### Finding the biaxial strain in the (100) plane that gives W3MoTe4Se4 (Cm) a chosen volume per atom

The aim here is to find the biaxial strain in the (100) plane at which W3MoTe4Se4 (Cm) has a volume per atom of 22.5 Å³, within 0.1 Å³. The volume per atom was calculated with PBE+D3(BJ) in GPAW. Runs could be performed only at -0.8, 0, +0.8 and +1.6 %.

The search begins at +0.8 %, with a result of 22.2 Å³.

Our value is too low. We know that stretching a crystal usually gives it more volume, so the next setting to try is +1.6 %, and it yields 22.5 Å³.

This value is close enough to the target of 22.5 Å³, and no further runs are needed.